# Minimum direct gap of InCuSe2 (I-42d) as a function of thickness of a film with (110) faces

We search for the thickness of a film with (110) faces that brings the minimum direct gap of InCuSe2 (I-42d) to 0.893 eV ± 0.030 eV, using LDA in CP2K 2026.2. The crystal structures had been relaxed with PBEsol before these calculations. Only 6.1, 8.2, 10.2 and 12.2 Å can be used as settings for the runs.

The search begins at 12.2 Å, with a result of 0.399 eV. At the end of the range, the first run fell short of the target. That leaves the settings on one side only. With 8.2 Å, the result is 0.629 eV.

The change was in the right direction but too small, so the next run is at 6.1 Å. It gives 0.910 eV. This is within the tolerance, so the search ends after three runs.

The table gives every run in the order of execution.

```
thickness (Å)	minimum direct gap (eV)
12.2	0.399
8.2	0.629
6.1	0.910
```